This example asks at which share of S replaced by Te the mean nearest-neighbour distance of NbW3Se4S4 (single layer) equals 2.51 Å, to within 0.01 Å. We answer it by calculations in VASP with r2SCAN. Calculations are available only at the following settings: 0, 25, 50, 75 and 100 %.

We start at 75 % and obtain 2.54 Å. Too high, then. One result alone does not show the direction, so the next run is at 100 %. The result is 2.61 Å.

Since the last step went the wrong way, we switch to the other side. At 50 % the result is 2.51 Å. With this, the target of 2.51 Å is met within the tolerance, and the search is complete.